**Looking among crystals that contain arsenic for one with a given maximum atomic spin moment**

The search covers 10 crystals that contain arsenic, looking for a maximum atomic spin moment of 2.9 μB within 0.1 μB, and each candidate is calculated individually with LAK in VASP. These calculations start from structures that had already been relaxed with PBE. From earlier calculations, the density of states near the Fermi level of each candidate is already known:

| candidate | DOS within 0.2 eV of the Fermi level (states/eV per atom) |
|---|---|
| LiFeAs (P4/nmm) | 0.5 |
| MnAs (NiAs type) | 0.4 |
| Mn2As (P-62m) | 0.4 |
| Mn2AsP (Pmc2_1) | 0.6 |
| La2AlCo2As (P4mm) | 0.7 |
| MnFeAs2O6 (Cm) | 0.2 |
| Mn2AlAs (P2_1) | 0.5 |
| MnCoAs2 (Pmn2_1) | 0.3 |
| MnPdAs (P-62m) | 0.3 |
| Mn2NiAuAs2 (R3m) | 0.2 |

The choice of candidates is guided by earlier results for crystals that contain arsenic, in which a higher density of states near the Fermi level has mostly gone together with a smaller maximum atomic spin moment. The search begins with MnPdAs, for which the maximum atomic spin moment is 4.1 μB. Being too high, this calls for a candidate with a density of states near the Fermi level that is higher. LiFeAs, at 0.5 states/eV per atom, gives 2.8 μB. That matches the target of 2.9 μB, and the search ends after two runs.